### Biaxial strain in the (0001) plane that gives GaAlN2 (R3m) the wanted band gap

This run series determines the biaxial strain in the (0001) plane at which the band gap of GaAlN2 (R3m) reaches 2.45 eV, within 0.02 eV. Each run is an LDA calculation in CP2K. Only the settings 0, +1, +2 and +3 % are available for runs.

Run one uses 0 %. It yields 2.88 eV. An extreme setting was used first. Its result is too high. This leaves the settings on one side only. The workflow selects +1 % from them and obtains 2.80 eV.

The last step fell short. The search continues past it, at +2 %. The calculation gives 2.66 eV. A linear estimate from the last two runs puts the target near +3.5 %. The closest setting that can be used is +3 %. It gives 2.46 eV. This value lies within the tolerance. The search is complete after four runs.

Each run of the workflow has one row in the table below. The rows keep the order of the runs.

```
strain (%)  band gap (eV)
0                    2.88
1                    2.80
2                    2.66
3                    2.46
```